### The biaxial strain in the (001) plane at which Ti2N (I4_1/amd) attains a chosen mean nearest-neighbour distance

Here the question is at which biaxial strain in the (001) plane the mean nearest-neighbour distance of Ti2N (I4_1/amd) comes to 2.096 Å (within 0.003 Å). Calculations with GFN1-xTB in tblite provide the answer. Runs are available at -1.6, -0.8, 0, +0.8 and +1.6 % and at no other settings.

Beginning at -1.6 %, we find 2.047 Å.

The value so far is too low. Since stretching a crystal usually moves its atoms apart, the next run moved to 0 %, which gave 2.080 Å.

A straight line through the last two runs reaches the target at about +0.78 %. The nearest available setting is +0.8 %, which gives 2.097 Å.

The result falls within the tolerance, so this setting is the one we keep.